The search covers 13 crystals of space group Pmmm, with the goal of an effective electron mass of 0.39 mₑ within 0.02 mₑ. One candidate at a time is calculated with PBE, run in VASP. The table below gives the minimum direct gap of each candidate, taken from earlier calculations.

| candidate | minimum direct gap (eV) |
|---|---|
| Cs2Sn2I3Br3 | 0.42 |
| CsGeI2Cl | 2.01 |
| YScInN3 | 1.04 |
| SnSiO4 | 1.42 |
| Cs2Pb2I3Cl3 | 1.35 |
| BaMgZrHfO6 | 1.94 |
| SrHfTiPbO6 | 2.41 |
| CaMgSO | 0.60 |
| SnPb3F10 | 2.73 |
| BaSrHfSnO6 | 3.26 |
| SrMgHfTiO6 | 2.10 |
| Cs2Pb2I3Br3 | 1.45 |
| ZrHfGe2O8 | 0.95 |

In earlier results for crystals of space group Pmmm, candidates with a larger minimum direct gap have mostly had a larger effective electron mass. This is used here to narrow the choice.

The first candidate is CsGeI2Cl, and its effective electron mass comes out as 0.77 mₑ. To bring the value down toward the target, we move to a smaller minimum direct gap with YScInN3, whose minimum direct gap is 1.04 eV. Its result is 0.34 mₑ. To raise the value toward the target, we move to a larger minimum direct gap with Cs2Pb2I3Cl3, whose minimum direct gap is 1.35 eV. Its result is 0.19 mₑ. The result for Cs2Pb2I3Cl3 went in the opposite direction to what the rule of thumb suggests, so the minimum direct gap is not the whole story. We go on with the search. As the result falls short of the target, we turn to a crystal with a larger minimum direct gap, namely BaMgZrHfO6 (1.94 eV), which yields 0.39 mₑ. This crystal is therefore the one that was looked for, and the search ends here.